Identifying a crystal with a given band gap among crystals of three elements

For 9 crystals of three elements, the band gap is computed candidate by candidate with PBEsol+D3 in SIESTA until one reaches 4.80 eV within 0.07 eV. Crystal structures were relaxed beforehand with r2SCAN.

Prior values of mean atomic mass for every candidate are given in the table below.

| candidate | structure | mean atomic mass (u) |
|---|---|---|
| In8As5P3 | Pm | 86.63 |
| Al2PN | P-4m2 | 24.74 |
| SiCO4 | I4_1md | 17.35 |
| MgZn3O4 | Pm | 35.56 |
| MgCd3O4 | Amm2 | 53.19 |
| MgZnO2 | Cm | 30.42 |
| SnSiO4 | P2 | 35.13 |
| AlAgTe2 | I-42d | 97.51 |
| Al2PN | Cm | 24.74 |

Among crystals of three elements, previous calculations indicate that those with a higher mean atomic mass mostly have a smaller band gap, which is used to select the next candidate.

Initial candidate: SnSiO4, with 2.12 eV. The value falls short of the target. SiCO4, whose mean atomic mass is lower at 17.35 u, is calculated next. It gives 4.84 eV. This crystal is therefore identified as the one sought, and no further candidates are examined.